## Adjusting strain along [0001] under uniaxial stress to reach a target minimum direct gap in ZnSnO3 (R3c)

Calculations with PBE in VASP are used to find at which strain along [0001] under uniaxial stress the minimum direct gap of ZnSnO3 (R3c) equals 1.08 eV, within 0.01 eV. Calculations are available only at -0.75, 0, +0.75 and +1.5 %.

The search begins at 0 %, which gives 1.05 eV. The value is too low, and a single run does not tell which direction to take, so a second run follows at +1.5 %, giving 0.98 eV. By a linear estimate from the last two runs, the target lies at about -0.64 %. The closest setting that can be used is -0.75 %, and it gives 1.08 eV. That is close enough to the target of 1.08 eV, and the search stops here.